We want to find the biaxial strain in the (0001) plane at which Al2AsP (P3m1) has a density of 2.93 g/cm³, give or take 0.01 g/cm³. To do so, we run calculations with MACE-MPA-0 in MACE 0.3.16. The calculations can only be carried out at a fixed set of settings, namely 0, +1, +2 and +3 %.

The first run, at 0 %, gives 3.01 g/cm³.
With the current result too high, physics offers a clear hint: stretching a crystal usually lowers its density. Following that hint, the search moves to +1 %, which gives 2.97 g/cm³.
Drawing a straight line through the two most recent results points to about +2.0 %. We take the closest setting, +2 %, and get 2.93 g/cm³.
With this, the target of 2.93 g/cm³ is met within the tolerance, and no further runs are needed.